Search over pressure for a target lattice parameter c of TiNbSiC (P4/mmm)

The aim is to find the pressure at which TiNbSiC (P4/mmm) has a lattice parameter c of 4.869 Å to within 0.003 Å. Each run is a PBE calculation in VASP. No settings other than 0, 1.5, 3 and 4.5 GPa can be run.

Starting from 0 GPa gives 4.892 Å. Because pressure usually shortens the lattice parameters, a value that is too high points to 1.5 GPa as the next setting. That run gives 4.877 Å. A linear estimate from the last two points gives about 2.3 GPa. The closest setting available, 3 GPa, gives 4.862 Å. Between the neighbouring settings 1.5 GPa and 3 GPa, the result crosses 4.869 Å, but neither setting lands within the tolerance. The nearest result is 4.862 Å, at 3 GPa. Interpolating linearly between the two gives about 2.3 GPa for the target.